**Finding the pressure that gives GeSb2Te4 (I-4m2) a desired change in volume per atom**

Calculations with PET-OMat-S in UPET 0.3.1 are used to determine the pressure at which GeSb2Te4 (I-4m2) reaches a change in volume per atom of -3.893 %, allowing a deviation of 0.200 %. Calculations are available only at 0.5, 1, 1.5 and 2 GPa, so the answer can be given only in terms of these settings.

The search begins at 1 GPa, where the calculation yields -2.358 %. Since the result is too high and the direction of change is not yet known, a second run is carried out at 2 GPa, which yields -4.504 %. A linear estimate based on the last two runs puts the target near 1.72 GPa. Since the closest setting available is 1.5 GPa, the run is made there, with a result of -3.451 %. Since the target of -3.893 % falls between the results at 1.5 GPa and 2 GPa, two adjacent settings, and neither is within the tolerance, the search concludes without a match. The nearer of the two is 1.5 GPa, which gave -3.451 %, and a linear interpolation suggests that the target would be reached near 1.71 GPa.